The task is to pick, from 13 crystals that contain gallium, one with an effective electron mass of 0.28 mₑ, allowing 0.01 mₑ either way. The effective electron mass of each candidate is calculated with MS2 in GPAW 26.7.0, one at a time. The structures themselves come from an earlier relaxation with r2SCAN, not from the method used for the properties.

For each candidate, the minimum direct gap is known from previous calculations. These values are collected here.

| candidate | minimum direct gap (eV) |
|---|---|
| GaB2SbP2 (P3m1) | 1.055 |
| Sc2AlGaO6 (Cm) | 3.147 |
| GaBP2 (P3m1) | 1.602 |
| Sc2GaInSe6 (R3) | 1.267 |
| LuAlGa2O6 (R3) | 3.557 |
| Sc2GaInO6 (R3) | 3.530 |
| GaPO4 (I-4) | 5.524 |
| LuAlGa2S6 (R3) | 1.559 |
| LiGaSe2 (I-42d) | 2.692 |
| LuAlGa2Se6 (R3) | 0.743 |
| Al5GaN6 (P4/mmm) | 3.603 |
| AlGaIn2O6 (Cm) | 1.809 |
| Sc2GaInS6 (R3) | 1.994 |

For crystals that contain gallium, earlier results show that the minimum direct gap and the effective electron mass mostly rise together, so that a larger minimum direct gap goes with a larger effective electron mass. We used this trend to pick the next candidate.

We start with AlGaIn2O6. Its effective electron mass is 0.22 mₑ.

This is too low, so we next take a crystal with a larger minimum direct gap: LiGaSe2, whose minimum direct gap is 2.692 eV. It gives 0.28 mₑ.

This crystal is therefore the one we set out to find, with 0.28 mₑ as the target, and no further candidates needed checking.